The task: find the strain along [001] under uniaxial stress at which ZrHfNb2O8 (Pm) has a volume per atom of 10.87 Å³, give or take 0.01 Å³. Calculations with PBEsol, run in VASP 6.6.1, will answer it. Keep in mind that runs can only be done at the following settings: -1.5, -0.75, 0, +0.75 and +1.5 %.

To begin, a run at 0 % yields 10.92 Å³. So far the value is too high. Since stretching a crystal usually gives it more volume, the next setting should lie on the side this points to, so we try -0.75 %. It gives 10.89 Å³. From the last two runs, a linear estimate puts the target at roughly -1.25 %. We take -1.5 %, the nearest available setting, and obtain 10.87 Å³. That is within the tolerance of the target, so the search is finished.